### Matching a wanted ionisation energy among films with (100) faces that contain oxygen

Candidate by candidate, PBE calculations in the unnamed plane-wave code test 12 films with (100) faces that contain oxygen for an ionisation energy within 0.20 eV of 8.25 eV. The following table collects the mean nearest-neighbour distance of each candidate, as known from earlier calculations.

```json
[
  {"candidate": "HfNbO4(100)", "crystal structure": "Pmmn", "film": "7.1 Å", "mean nearest-neighbour distance (Å)": 2.01},
  {"candidate": "AlGaTeO6(100)", "crystal structure": "P-42_1m", "film": "4.6 Å", "mean nearest-neighbour distance (Å)": 1.82},
  {"candidate": "KLaHf2O6(100)", "crystal structure": "Imm2", "film": "11.7 Å", "mean nearest-neighbour distance (Å)": 2.14},
  {"candidate": "SnSiO4(100)", "crystal structure": "I-4", "film": "7.9 Å", "mean nearest-neighbour distance (Å)": 1.69},
  {"candidate": "HfO2(100)", "crystal structure": "Pca2_1", "film": "10.6 Å", "mean nearest-neighbour distance (Å)": 2.02},
  {"candidate": "SiGeO4(100)", "crystal structure": "Cmmm", "film": "12.3 Å", "mean nearest-neighbour distance (Å)": 1.78},
  {"candidate": "Ta2O5(100)", "crystal structure": "Cmmm", "film": "3.9 Å", "mean nearest-neighbour distance (Å)": 1.89},
  {"candidate": "Na3BiO4(100)", "crystal structure": "I-42m", "film": "10.5 Å", "mean nearest-neighbour distance (Å)": 2.11},
  {"candidate": "MgCoO2(100)", "crystal structure": "Pmn2_1", "film": "9.8 Å", "mean nearest-neighbour distance (Å)": 1.92},
  {"candidate": "TiSiO4(100)", "crystal structure": "Cmmm", "film": "12.6 Å", "mean nearest-neighbour distance (Å)": 1.79},
  {"candidate": "SrCu2O3(100)", "crystal structure": "Pmmn", "film": "4.0 Å", "mean nearest-neighbour distance (Å)": 1.95},
  {"candidate": "TiWO5(100)", "crystal structure": "Pmn2_1", "film": "9.5 Å", "mean nearest-neighbour distance (Å)": 1.79}
]
```

The search draws on a trend in earlier results for films with (100) faces that contain oxygen. Those with a larger mean nearest-neighbour distance mostly show a lower ionisation energy.

We begin with SiGeO4(100), which gives 8.01 eV.

Since the value lies below the target, we choose SnSiO4(100) for its smaller mean nearest-neighbour distance, 1.69 Å. Its result is 8.35 eV.

That matches the target of 8.25 eV, and the search ends after two runs.